## Searching crystals of space group P-3m1 that contain fluorine for a target shear modulus

Target: a shear modulus of 63.9 GPa, within 2.0 GPa, among 8 crystals of space group P-3m1 that contain fluorine. Candidates are computed one by one using SevenNet-0 in SevenNet.

Each candidate's formation energy, from earlier calculations:

| candidate | formation energy (eV/atom) |
|---|---|
| AlGa2F9 | -2.8720 |
| Ca2PbF6 | -3.3749 |
| Al2GaF9 | -3.1873 |
| TiTl2F6 | -2.7536 |
| K2TiF6 | -3.2496 |
| Ag3Br2F | -0.6037 |
| Na5LiF6 | -2.7237 |
| SrPb2F6 | -2.8867 |

The choice is guided by earlier results for crystals of space group P-3m1 that contain fluorine: where the formation energy is higher, the shear modulus is mostly lower. The search begins with AlGa2F9, at 58.3 GPa. Too low. Next is Al2GaF9, with the lower formation energy of -3.1873 eV/atom, giving 62.9 GPa. That matches 63.9 GPa within tolerance, and this crystal is the one looked for, found after two runs.